### Finding the share of Si replaced by Ge that gives PtSi (Pnma) a target lattice parameter c

At which share of Si replaced by Ge does the lattice parameter c of PtSi (Pnma) come to 5.96 Å, within 0.01 Å? To answer this, PBEsol calculations are run in the unnamed plane-wave code at several settings. Runs are available only at the following settings: 0, 25, 50, 75 and 100 %.

The starting point is 100 %, and the result there is 6.07 Å. The first run used the setting at one end of the available range, and its result was too high. Only settings on one side of it remain, so the next run uses 50 %, which gives 6.00 Å.

A linear estimate from the last two results places the target near 21 %. The next run is therefore at 25 %, the closest setting available, and it gives 5.96 Å. With this result inside the tolerance, the workflow stops, having used three runs in total.

For reference, the following table gives each run in sequence, as it was performed.

| share replaced (%) | c (Å) |
|---|---|
| 100 | 6.07 |
| 50 | 6.00 |
| 25 | 5.96 |